Using PET-OMat-S in UPET 0.3.1, we determine the strain along [100] under uniaxial stress at which TiNbMo2 (Imm2) attains a transverse strain of 0.532 %, to within 0.050 %. We compute this quantity only at -1.6, -0.8, +0.8 and +1.6 %.

Starting at +0.8 %, we obtain a value of -0.249 %.

Because a crystal that is stretched in one direction usually shrinks across it and the present value is too low, we choose -1.6 % as the next setting. It gives 0.517 %. This run satisfies the tolerance and completes the search.